The goal is the pressure that brings the band gap of N2O (Pnma) to 7.538 eV, within 0.010 eV. We calculate with HSE06+D3 in VASP 6.6.1. For this question, the data set offers runs at 0, 1, 2 and 4 GPa and nowhere else.

We start at 0 GPa and obtain 7.613 eV. A value that is too high at the outermost setting leaves only one direction open. The search therefore tries 1 GPa next and obtains 7.531 eV. This value falls within the tolerance of the target, so the search ends here after two runs.